## A target formation energy among crystals of four elements

Goal: a formation energy of −1.79 eV/atom, within 0.07 eV/atom, among 13 crystals of four elements. Method: PBE in VASP, applied to one candidate after another. The candidates and their known mean atomic mass:

```json
[
  {"candidate": "Pb8TeSeS6", "structure": "R-3m", "mean atomic mass (u)": 128.53},
  {"candidate": "ZrHf2TiN4", "structure": "P2/m", "mean atomic mass (u)": 69.01},
  {"candidate": "Pr2In12Fe7Hg4", "structure": "Cmmm", "mean atomic mass (u)": 114.12},
  {"candidate": "BaLiB3S6", "structure": "Cc", "mean atomic mass (u)": 33.55},
  {"candidate": "CoNi2Cu4Ir", "structure": "Pm", "mean atomic mass (u)": 77.84},
  {"candidate": "ZrTaNbN3", "structure": "Imm2", "mean atomic mass (u)": 67.85},
  {"candidate": "BaSrIn4Bi4", "structure": "P-3m1", "mean atomic mass (u)": 152.01},
  {"candidate": "YScTi2O6", "structure": "P-3m1", "mean atomic mass (u)": 32.56},
  {"candidate": "Ti2Ge2TeO", "structure": "P4mm", "mean atomic mass (u)": 64.10},
  {"candidate": "Y2GaSn2As", "structure": "Amm2", "mean atomic mass (u)": 93.31},
  {"candidate": "NbSnPb2O6", "structure": "P4/mmm", "mean atomic mass (u)": 72.20},
  {"candidate": "Sr2MgReSe6", "structure": "Fm-3m", "mean atomic mass (u)": 85.96},
  {"candidate": "NbInSn2O6", "structure": "Amm2", "mean atomic mass (u)": 54.11}
]
```

Earlier results for crystals of four elements show a trend. Those with a higher mean atomic mass mostly have a higher formation energy. We use this to guide the choice.

We calculate Y2GaSn2As first. Its formation energy is −0.62 eV/atom. The last result is too high. So the next candidate has a lower mean atomic mass: NbInSn2O6, at 54.11 u. It gives −1.79 eV/atom. This is the crystal we were looking for. Its result matches the target, −1.79 eV/atom.